The goal is to find, among 12 point defects in crystals that contain titanium, one with a defect formation energy of 1.7 eV to within 0.2 eV. We compute the defect formation energy candidate by candidate, using PBEsol in VASP 6.6.1. The table below lists the outward shift of the neighbours of each candidate, known from earlier calculations.

| candidate | crystal structure | defect | mean outward shift of neighbours (Å) |
|---|---|---|---|
| Ti2TaNbSi8 | Cm | Si vacancy (site 5 of 6), cell of 23 atoms | -0.073 |
| TiWN2 | P3m1 | N vacancy (next to 3 Ti and 1 W), cell of 31 atoms | -0.152 |
| TiTa3Si8 | C222 | Ta vacancy (10-fold site), cell of 23 atoms | -0.070 |
| HfTi2N3 | I4/mmm | N vacancy (next to 4 Hf and 2 Ti), cell of 29 atoms | 0.030 |
| TiOs | CsCl type | Os vacancy, cell of 31 atoms | -0.066 |
| Ti8C5 | R-3m | C vacancy (site 1 of 3), cell of 25 atoms | 0.056 |
| TiSnO4 | Pmn2_1 | Sn vacancy, cell of 23 atoms | 0.132 |
| Ba2HfTiO6 | Amm2 | O vacancy (next to 1 Ti), cell of 29 atoms | 0.322 |
| HfTiNbC3 | P3m1 | Nb-on-Hf antisite, cell of 24 atoms | -0.030 |
| HfTi4N5 | C2/m | Ti vacancy (site 2 of 2), cell of 29 atoms | 0.081 |
| Ti2TaNbRu4 | R-3m | Ru-on-Ta antisite, cell of 32 atoms | 0.114 |
| Ti4Al3Ga | Cmmm | Al vacancy (next to 3 Al, 1 Ga and 8 Ti), cell of 31 atoms | -0.012 |

Here is what guides the choice: among point defects in crystals that contain titanium, a larger outward shift of the neighbours mostly goes with a higher defect formation energy, going by earlier results.

Starting with the N vacancy in HfTi2N3, we get a defect formation energy of 3.4 eV. The value is too high. A crystal with a smaller outward shift of the neighbours is taken next, the Nb-on-Hf antisite in HfTiNbC3 (-0.030 Å), and gives 0.7 eV. Taking a straight line through the last two results, the target lands at an outward shift of the neighbours near -0.008 Å, so we try the Al vacancy in Ti4Al3Ga, at -0.012 Å, and get 2.8 eV. Between -0.030 Å and -0.012 Å: that's the outward shift of the neighbours the wanted crystal should have, judging by the results and the rule we followed. Unfortunately, none of the untried candidates has an outward shift of the neighbours in that interval, so there's nothing left to pick. Of the three runs we made, the one that got nearest was for the Nb-on-Hf antisite in HfTiNbC3, at 0.7 eV.